Among 13 crystals of space group R-3m, one with a mean nearest-neighbour distance of 2.84 Å, within 0.04 Å, was sought. The mean nearest-neighbour distance was calculated for one candidate at a time with SIESTA at the AM05 level.

The table below gives the previously known mean atomic mass of each candidate.

| candidate | mean atomic mass (u) |
|---|---|
| LiWO2 | 56 |
| Na3AgO2 | 35 |
| Pb2TeSe | 155 |
| Na6TeC | 35 |
| CaSnN2 | 47 |
| ScTlSe2 | 102 |
| TiNb3N4 | 48 |
| In4C3 | 71 |
| MgZnO2 | 30 |
| Si4C3 | 21 |
| Li4Tl2CS | 60 |
| NiO | 37 |
| CuScO2 | 35 |

Earlier results for crystals of space group R-3m show that those with a higher mean atomic mass mostly have a larger mean nearest-neighbour distance. This is used to guide the choice of candidates.

1. The calculations began with NiO, whose mean nearest-neighbour distance came out as 2.06 Å.
2. The value falls short of the target. Accordingly, ScTlSe2, whose mean atomic mass is higher at 102 u, was calculated next and yielded 2.85 Å.

This crystal is therefore the one that was sought, and the search is ended.